## Adjustment of biaxial strain in the (0001) plane to reach a prescribed density for HfMoSi2C4 (P3m1)

At which biaxial strain in the (0001) plane does the density of HfMoSi2C4 (P3m1) come to 6.381 g/cm³, within 0.010 g/cm³? This is answered by PBE calculations carried out in the unnamed code. The settings available for runs are limited to -3, -2, -1 and 0 %.

A first run is made at -2 %, giving 6.478 g/cm³.

It is known that stretching a crystal usually lowers its density. With the current value too high, 0 % was therefore chosen next, and 6.294 g/cm³ was obtained.

A straight line through the last two runs reaches the target at about -0.9 %. The nearest available setting is -1 %, which gives 6.385 g/cm³.

This is within the tolerance, and the search ends.

All runs described above are listed below in the order in which they were made.

```
strain (%)	density (g/cm³)
-2	6.478
0	6.294
-1	6.385
```